The aim is to find the share of Co replaced by Cu that brings the volume per atom of In2CoAu (Cmmm) to 21.098 Å³, within 0.050 Å³. We answer this with PBE in the unnamed plane-wave code. The available settings are limited to 0, 33.3, 66.7 and 100 %.

At 100 %, the first calculation yields 21.574 Å³. Since the first run starts from the edge of the range and gives too high a value, the search can only move one way. The run with 66.7 % follows and gives 21.113 Å³. The search therefore ends after two runs, since the result falls within the tolerance.